Using SCC-DFTB+LJ in DFTB+, we search for the pressure at which H9C11O (P-1) has a minimum direct gap of 2.444 eV, to within 0.004 eV. The calculations start from structures previously relaxed with rVV10. Calculations are available only at 0, 1, 2, 3 and 4 GPa.

At 0 GPa, the first calculation yields 2.500 eV. The first run sat at the edge of the available settings and exceeded the target. The search therefore moved inward to 1 GPa, where the result was 2.493 eV. The change went the right way but fell short. Continuing to 2 GPa gives 2.469 eV. A straight line through the two most recent points meets the target near 3.0 GPa. The run at 3 GPa, the nearest possible setting, yields 2.443 eV. The result meets the target of 2.444 eV within the tolerance, ending the search after four runs.